Screening of crystals of space group Pm-3m by formation energy

Target: formation energy of −2.74 eV/atom, within 0.20 eV/atom, among 12 crystals of space group Pm-3m. Method PET-MAD-S 1.6+D3(BJ), program UPET, one candidate per run.

Candidates and their mean atomic masses, known in advance:

```json
[
  {"candidate": "RbNa3H4", "mean atomic mass (u)": 20},
  {"candidate": "Rb3NaH4", "mean atomic mass (u)": 35},
  {"candidate": "Rb8Se3S", "mean atomic mass (u)": 79},
  {"candidate": "Ba3SrF8", "mean atomic mass (u)": 54},
  {"candidate": "Na8Se3S", "mean atomic mass (u)": 38},
  {"candidate": "Li4I3Cl", "mean atomic mass (u)": 55},
  {"candidate": "SrB6", "mean atomic mass (u)": 22},
  {"candidate": "NaLi3H4", "mean atomic mass (u)": 6},
  {"candidate": "Ba3CaBr8", "mean atomic mass (u)": 91},
  {"candidate": "Na3LiH4", "mean atomic mass (u)": 10},
  {"candidate": "Ba3CaCl8", "mean atomic mass (u)": 61},
  {"candidate": "BaSr3F8", "mean atomic mass (u)": 46}
]
```

Previous results show that, for crystals of space group Pm-3m, the mean atomic masses and formation energies mostly move in opposite directions: a higher mean atomic mass goes with a lower formation energy. The choice was made accordingly.

First run, SrB6: formation energy −0.55 eV/atom. The value exceeds the target. A higher mean atomic mass is chosen, that of Li4I3Cl (55 u), giving −1.68 eV/atom. From a straight line through the latest two points, a mean atomic mass of about 86 u is expected. Ba3CaBr8 (91 u) is calculated next: −2.68 eV/atom. This crystal is the one sought, and the search ends here.